Screening crystals of three elements by mean nearest-neighbour distance

Among 11 crystals of three elements, find one with a mean nearest-neighbour distance of 2.62 Å to within 0.01 Å. Each candidate needs its own PBE+D3(BJ) calculation in VASP 6.6.1. For each candidate we already have the mean atomic mass:

```
candidate         mean atomic mass (u)
Hf3TiS8 (P-3m1)                     70
WAsBr (P6_3mc)                     113
InB5N6 (R32)                        21
NbW3S8 (Imm2)                       75
HgPbSe2 (R3m)                      141
Mg3BiSb (P3m1)                      81
Ge3Se2S4 (P-1)                      56
TaAsCl (P-6m2)                      97
Hf3Te4Se2 (P3m1)                   134
Mo3Se5S (Cm)                        79
HfSeS (P2_1/m)                      97
```

Earlier results for crystals of three elements show a pattern. Those with a higher mean atomic mass mostly have a larger mean nearest-neighbour distance. This guides our choice.

First up is Mo3Se5S, with a result of 2.47 Å. Too low. The next candidate should have a higher mean atomic mass. We take TaAsCl (97 u), which gives 2.62 Å. This is the crystal we were looking for.